For AlN (wurtzite), we search for the share of Al replaced by B that yields a lattice parameter a of 3.1292 Å within 0.0200 Å, running MACE-MPA-0 calculations in MACE. We restrict the runs to 0, 12.5, 50, 75 and 100 %, and no intermediate settings are computed.

At 50 %, the first calculation yields 2.8548 Å.

The first value is too low, but the way up is not yet clear. A run at 12.5 % gives 3.0749 Å.

A linear estimate places the target at about 3 %. Taking the nearest available setting, 0 %, we obtain 3.1325 Å.

This is within the tolerance of the target value, so the search ends.